Search for Hf2GeSnO8 (Cmmm): at what biaxial strain in the (001) plane is the band gap equal to 2.51 eV, within 0.01 eV? Each run is an SCAN calculation in VASP. Before these calculations, all structures had been relaxed with PBEsol. Runs are available only at -0.5, 0, +0.5 and +1 %.

The search starts at 0 %. The result is 2.54 eV. The value is above the target. With one run the direction is not known, so the second run is at -0.5 %. Result: 2.57 eV. A straight line through the two latest runs meets the target at about +0.50 %. At +0.5 %, the nearest setting, the run gives 2.51 eV. This meets the target of 2.51 eV. No further runs.